The question is which of 11 crystals of space group Pm-3m has a band gap of 7.3 eV. A tolerance of 0.2 eV is allowed. Each candidate is calculated one at a time with HSE06@PBE in GPAW 26.7.0. All structures had been relaxed with PBEsol before this step.

Below, each candidate appears with its known mean atomic mass.

| candidate | mean atomic mass (u) |
|---|---|
| Sr4SeO3 | 59.68 |
| Cs4ClF3 | 78.01 |
| Ca3NF3 | 27.32 |
| Na8Se3S | 37.74 |
| BaSr3Te4 | 113.82 |
| Li4Cl3F | 19.14 |
| Ag4Br3Cl | 88.33 |
| Sr4S3O | 57.83 |
| Li3BrO | 23.34 |
| RbAg3Br4 | 91.09 |
| Sr3PbF8 | 51.84 |

Earlier results for crystals of space group Pm-3m show a pattern. Those with a higher mean atomic mass mostly have a smaller band gap. This guides the choice.

We start with BaSr3Te4. The result is 2.3 eV. This is too low. So a crystal with a lower mean atomic mass comes next. That is Na8Se3S, with a mean atomic mass of 37.74 u. It gives 3.1 eV. The result lies below the target. So we move to a lower mean atomic mass. Li4Cl3F, with 19.14 u, gives 7.3 eV. Li4Cl3F meets the target with 7.3 eV. The search took three runs.